Tuning the volume per atom of In8As5P3 (Pm) through the biaxial strain in the (001) plane

To find the biaxial strain in the (001) plane at which In8As5P3 (Pm) attains a volume per atom of 27.8 Å³, within 0.1 Å³, we performed a series of r2SCAN calculations with VASP. Since runs are possible only at -2, -1, 0, +1 and +2 %, the answer is restricted to these values.

An initial calculation at 0 % yields 27.4 Å³.

It is known that stretching a crystal usually gives it more volume. As the current result was too low, this pointed to +2 % as the next setting, and the run there gave 28.2 Å³.

Drawing a straight line through the last two points suggests that the target is reached at roughly +1.0 %. At the nearest available setting, +1 %, the calculation yields 27.8 Å³.

This is close enough to the target of 27.8 Å³ to fall within the tolerance, which ended the search.